Goal: a lattice parameter c of 20.380 Å for BaMgSe2 (R-3m), within 0.030 Å, by choosing the pressure. Method: PBE+D4, run in CP2K. Runs are available only at 0, 2, 4 and 6 GPa.

The search starts at 0 GPa, which gives 20.950 Å. At this point the value is too high. A known fact helps here: pressure usually shortens the lattice parameters. It points the search toward 2 GPa. The value for 2 GPa is 20.732 Å. By a linear estimate, the target lies at about 5.2 GPa. The nearest setting available is 6 GPa, which yields 20.398 Å. This falls within the tolerance. No further runs are needed.

All runs so far are collected below in the order in which they were carried out.

```
pressure (GPa)   c (Å)
0               20.950
2               20.732
6               20.398
```